The aim here is to find the pressure at which Zn3CdTe3Se (P3m1) attains a volume per atom of 27.2 Å³, to within 0.1 Å³. The answer comes from calculations with PBEsol, run in VASP 6.6.1. Within this study, a crystal can be computed at 0, 1.5, 3 and 4.5 GPa only.

The search begins at 0 GPa, where the result is 28.0 Å³. It is well established that pressure lowers the volume per atom. As the current result was too high, the setting 1.5 GPa was the sensible next choice, and it returned 27.2 Å³. This meets the target within the tolerance, and two runs were needed in all.